Selecting from crystals of space group R-3m that contain tellurium by formation energy

The question is which of 10 crystals of space group R-3m that contain tellurium reaches a formation energy of -0.23 eV/atom, with a tolerance of 0.02 eV/atom. Candidates are calculated individually with PET-OMat-S in UPET. Earlier calculations give the mean nearest-neighbour distance for every candidate, as shown in the following table.

| candidate | mean nearest-neighbour distance (Å) |
|---|---|
| HgPb3Te4 | 3.2162 |
| Cu4GeTe5 | 2.7666 |
| Fe2TeSe | 2.4605 |
| Pb8Te4SeS3 | 3.1076 |
| Ge2Pb3Te5 | 3.1300 |
| Ge8Te4SeS3 | 2.8292 |
| ZnSnTe2 | 2.9867 |
| Sn8Te4SeS3 | 3.0228 |
| AuIrTe2 | 2.6234 |
| LiSbTe2 | 3.0506 |

The candidates are crystals of space group R-3m that contain tellurium. For such crystals of space group R-3m that contain tellurium, earlier results link a larger mean nearest-neighbour distance with a lower formation energy in most cases. The choice relies on this link. The first candidate is Cu4GeTe5, with a formation energy of 0.01 eV/atom. Above target. Next is LiSbTe2, chosen for its larger mean nearest-neighbour distance (3.0506 Å), with the result -0.45 eV/atom. Joining the two most recent results by a straight line indicates a mean nearest-neighbour distance of about 2.9148 Å. Among those left, ZnSnTe2 (2.9867 Å) lies nearest and gives -0.24 eV/atom. The result matches the target of -0.23 eV/atom within the tolerance, so this crystal is the one sought.